# Selection of a crystal by maximum zone-centre phonon frequency without LO shift from crystals of three elements

The target was a maximum zone-centre phonon frequency without LO shift of 636.8 cm⁻¹, within 20.0 cm⁻¹, among 12 crystals of three elements. Calculations used PET-OMAD-S in UPET, one candidate at a time. Values of mean nearest-neighbour distance for all candidates were available from earlier calculations and are tabulated below.

| candidate | structure | mean nearest-neighbour distance (Å) |
|---|---|---|
| Ta2Nb4C3 | P-3m1 | 2.1797 |
| Sn2Se3S | Fmm2 | 2.5636 |
| Sn4Se3S5 | Cm | 2.6102 |
| TiMoN | R3m | 2.0704 |
| Al5AsP4 | Cm | 2.3753 |
| InBiS | P3m1 | 2.9053 |
| Cu2AgSn | Pmn2_1 | 2.6991 |
| InTlN2 | Cm | 2.1785 |
| Ag2PdSn | Pmmn | 2.7865 |
| AuBS2 | I-42d | 2.0759 |
| LiAsF6 | R-3 | 1.8137 |
| NaZnAs | P4/nmm | 2.7305 |

Among crystals of three elements, a larger mean nearest-neighbour distance had mostly gone with a lower maximum zone-centre phonon frequency without LO shift in earlier results. The search used this as a guide, within crystals of three elements only. The first calculation, for NaZnAs, returned 223.1 cm⁻¹. Below target, so the search moved to a smaller mean nearest-neighbour distance: AuBS2 (2.0759 Å) gave 619.1 cm⁻¹. It matched 636.8 cm⁻¹ within the tolerance, which identified it as the crystal looked for. The search took two runs.